I want to find the biaxial strain in the (100) plane at which BaSrZr2O6 (Amm2) has a band gap of 3.25 eV, to within 0.01 eV. The runs use PBEsol in Quantum ESPRESSO. The setup allows runs at -3, -1.5, 0, +1.5 and +3 %, with no settings in between or beyond these.

Starting at −1.5 %, the calculation gives 3.21 eV. The value is too low, but one point does not show the direction. I try 0 % next, which gives 3.25 eV. That is close enough to the target of 3.25 eV, and the search stops after two runs.